To determine at which pressure the volume per atom of Na2S (antifluorite) comes to 19.851 Å³ (within 0.200 Å³), we performed a series of PBE calculations with CP2K. Runs can be carried out only at 0, 2, 4 and 8 GPa, with no intermediate settings.

The search starts at 0 GPa with a result of 24.173 Å³. It is known that pressure lowers the volume per atom. As the value reached so far is too high, the search moves to the side this points to, where 2 GPa gives 22.680 Å³.

From a straight line through the last two points, the target should lie at roughly 5.8 GPa. The run at 4 GPa, the nearest setting available, yields 21.554 Å³. A straight line through the last two runs reaches the target at about 7.0 GPa. The nearest available setting is 8 GPa, which gives 19.907 Å³. With this result inside the tolerance, the search stops, having taken four runs in total.

Each of the runs mentioned above appears in the table below, which preserves the order of execution.

```
pressure (GPa)	volume per atom (Å³)
0	24.173
2	22.680
4	21.554
8	19.907
```